Sought is a crystal among 12 crystals of three elements whose longitudinal speed of sound is 3.887 km/s (within 0.100 km/s). Candidates are calculated one after the other with PBEsol, using VASP. The candidates are listed with their known mean atomic mass.

| candidate | structure | mean atomic mass (u) |
|---|---|---|
| LaRuC | P4/nmm | 84.0 |
| NbWSi | P-62m | 101.6 |
| CsSrF3 | cubic perovskite | 55.5 |
| HgCdTe2 | P3m1 | 142.1 |
| Si7GeC8 | F-43m | 22.8 |
| CsAu3S2 | P-3m1 | 131.3 |
| Sc2Ni3S2 | R-3m | 47.2 |
| CuBTe2 | I-42d | 82.4 |
| Mg4Te3Se | Cm | 69.9 |
| MgSnAs2 | I-42d | 73.2 |
| K2AgP | Cmcm | 54.3 |
| Mg5ZnSe6 | C2/m | 55.1 |

Among crystals of three elements, a higher mean atomic mass has mostly been found together with a lower longitudinal speed of sound in earlier results. The choice of the next candidate was guided by this.

For Si7GeC8, the first candidate, a longitudinal speed of sound of 11.294 km/s is calculated. With the result above the target, HgCdTe2 is calculated next, as its mean atomic mass of 142.1 u is higher. This yields 2.942 km/s. Following a straight line through the last two results, a mean atomic mass of about 128.6 u should fit. CsAu3S2, with 131.3 u, is the nearest remaining and gives 1.592 km/s. For CsAu3S2, the value moved away from the target, contrary to the rule of thumb. The mean atomic mass is therefore not the only factor, and the search goes on. Since the value is too low, a lower mean atomic mass is looked for. LaRuC (84.0 u) is chosen and gives 3.855 km/s. With this, the sought crystal is found, and no further candidates were calculated.